The question is which of 15 films that contain indium has a surface energy of 0.74 J/m², within 0.06 J/m². I calculated the surface energy one candidate at a time with MACE-MPA-0+D3(BJ) in MACE 0.3.16.

For each candidate, the mean nearest-neighbour distance is known from earlier calculations and is shown below.

```json
[
  {"candidate": "InCuSeS(010)", "crystal structure": "Cc", "film": "8.1 Å", "mean nearest-neighbour distance (Å)": 2.35},
  {"candidate": "Ga2InN3(010)", "crystal structure": "Cm", "film": "10.0 Å", "mean nearest-neighbour distance (Å)": 1.95},
  {"candidate": "Al3GaIn2N6(10-10)", "crystal structure": "P31m", "film": "9.9 Å", "mean nearest-neighbour distance (Å)": 1.91},
  {"candidate": "InSb(110)", "crystal structure": "zinc blende", "film": "4.6 Å", "mean nearest-neighbour distance (Å)": 2.81},
  {"candidate": "YScIn2N4(010)", "crystal structure": "C2/m", "film": "8.3 Å", "mean nearest-neighbour distance (Å)": 2.23},
  {"candidate": "InSe(001)", "crystal structure": "Pnnm", "film": "10.3 Å", "mean nearest-neighbour distance (Å)": 2.62},
  {"candidate": "Sc4InN5(100)", "crystal structure": "C2/m", "film": "18.4 Å", "mean nearest-neighbour distance (Å)": 2.16},
  {"candidate": "GaInN2(11-20)", "crystal structure": "R3m", "film": "10.2 Å", "mean nearest-neighbour distance (Å)": 1.97},
  {"candidate": "GaIn2As3(100)", "crystal structure": "I-4m2", "film": "4.2 Å", "mean nearest-neighbour distance (Å)": 2.53},
  {"candidate": "AlIn5N6(10-10)", "crystal structure": "P31m", "film": "10.4 Å", "mean nearest-neighbour distance (Å)": 2.04},
  {"candidate": "InAs(11-20)", "crystal structure": "wurtzite", "film": "6.5 Å", "mean nearest-neighbour distance (Å)": 2.63},
  {"candidate": "In4AsP3(11-20)", "crystal structure": "R3m", "film": "8.4 Å", "mean nearest-neighbour distance (Å)": 2.54},
  {"candidate": "YScInN3(010)", "crystal structure": "Imm2", "film": "4.7 Å", "mean nearest-neighbour distance (Å)": 2.25},
  {"candidate": "Y2Sc2InN5(110)", "crystal structure": "I4mm", "film": "7.0 Å", "mean nearest-neighbour distance (Å)": 2.23},
  {"candidate": "InP(110)", "crystal structure": "zinc blende", "film": "8.4 Å", "mean nearest-neighbour distance (Å)": 2.52}
]
```

Among films that contain indium, a larger mean nearest-neighbour distance has mostly gone with a lower surface energy in earlier results. I relied on that when picking candidates.

The first run, on YScIn2N4(010), gives 2.12 J/m². With the value too high, the next candidate is InAs(11-20), with a larger mean nearest-neighbour distance (2.63 Å). It yields 0.64 J/m². The straight line through the last two points hits the target around a mean nearest-neighbour distance of 2.60 Å. InSe(001) is closest among the rest, with 2.62 Å, and gives 0.59 J/m². That result for InSe(001) goes against the trend, so the mean nearest-neighbour distance alone doesn't decide it. I continued from this point. To bring the value up, In4AsP3(11-20) is chosen for its smaller mean nearest-neighbour distance (2.54 Å). Result: 0.72 J/m². That matches 0.74 J/m², so this is the crystal I was after, found in four runs.